Searching crystals of three elements for a chosen minimum direct gap

Calculations with PBE0 in the unnamed plane-wave code search 14 crystals of three elements for a minimum direct gap of 1.19 eV, within 0.20 eV, one candidate at a time. We take the geometries from an earlier relaxation with PBEsol. We already know the mean atomic mass of every candidate and list it below.

| candidate | structure | mean atomic mass (u) |
|---|---|---|
| GaInAs2 | P-4m2 | 83.6 |
| Al2TeC | R3m | 48.4 |
| Si3Ge3N8 | Pm | 29.6 |
| Bi2SeO2 | I4/mmm | 105.8 |
| ZrHf3O8 | Amm2 | 62.9 |
| Hf2TiO6 | P-3m1 | 55.6 |
| H4NF | P6_3mc | 6.2 |
| AlCuO2 | P6_3/mmc | 30.6 |
| ScTaO4 | Cmmm | 48.3 |
| Si4GeC5 | I-4m2 | 24.5 |
| KNa2Cl3 | Immm | 31.9 |
| Sc3InN4 | R-3m | 38.2 |
| Zr3HfO8 | I-42m | 48.3 |
| GaInAs2 | P3m1 | 83.6 |

The choice follows a trend from earlier results for crystals of three elements: those with a higher mean atomic mass mostly have a smaller minimum direct gap.

For the first candidate, Zr3HfO8, the calculation gives 6.60 eV. That is too high, so the next candidate has a higher mean atomic mass: GaInAs2 (P-4m2), at 83.6 u. It gives 1.31 eV. This meets the target of 1.19 eV, so this crystal is the one sought.